Finding a target ionisation energy among films with (010) faces

The question is which of these 14 films with (010) faces has an ionisation energy of 5.041 eV, within 0.060 eV. The ionisation energy is calculated with PBEsol in VASP 6.6.1, one candidate at a time.

Earlier calculations already provide the band gap of all candidates:

```
candidate         crystal structure                    film  band gap (eV)
InI(010)                       Cmcm                   6.2 Å            1.9
Zn3SeS2(010)                   Imm2                  11.6 Å            2.0
AlGaInSb3(010)                   Cm                  19.9 Å            0.5
Al2GaN3(010)                   Imm2                   4.7 Å            1.5
Al3GaP4(010)                     Cm                   7.7 Å            1.8
Sc2InN3(010)                   Immm                   4.5 Å            1.4
CdHg2Te2S(010)                    –  14 Å, S at the surface            0.2
MgCd2C3N6(010)                 C2/m                  10.3 Å            2.3
Sn2PbO3(010)                 P2_1/m                   3.9 Å            1.6
Sc2AlIn3N6(010)                C2/m                   9.6 Å            0.4
Sc2AlInN4(010)                   Cm                   4.7 Å            0.9
Al3GaSb3P(010)                   Cm                   8.5 Å            0.7
AlGa2In2As5(010)                 Cm                   4.1 Å            1.6
Cd3HgTe4(010)                    Cm                   4.6 Å            2.1
```

Among films with (010) faces, a larger band gap has mostly gone with a higher ionisation energy in earlier results, so the next candidate is chosen accordingly.

The first candidate is Sc2InN3(010), with an ionisation energy of 4.167 eV. That is too low, so the next pick has a larger band gap: MgCd2C3N6(010), with 2.3 eV. It gives 5.046 eV. That result is within the tolerance of the target, so this is the crystal the search was after.